At which strain along [001] under uniaxial stress does the density of ZrTi2TaVN5 (Imm2) reach 8.06 g/cm³, within 0.01 g/cm³? Calculations with PBE in VASP 6.6.1 are used to find out. Only the settings -4.5, -3, -1.5 and 0 % can be computed.

A first calculation at 0 % yields 7.90 g/cm³. The current result is too low, and stretching a crystal usually lowers its density. This points to -1.5 % as the next setting. The run there gives 7.95 g/cm³. The last two runs, joined by a straight line, meet the target near -4.8 %. Of the available settings, -4.5 % is closest. It gives 8.06 g/cm³. With the target at 8.06 g/cm³, the result falls within the tolerance. The search therefore stops.